The study seeks the strain along the line at right angles to a shortest lattice vector under uniaxial stress at which CrClO (single layer) has an ionisation energy of 5.53 eV, within 0.01 eV. We run PBEsol in CP2K to find it. Runs are available at -1, -0.5, 0, +0.5 and +1 % and at no other setting.

A first calculation at −0.5 % gives 5.50 eV. The value lies below the target. With only one run, the direction is unclear, so a second run at 0 % follows and gives 5.53 eV. With this the search reaches 5.53 eV within the tolerance and stops.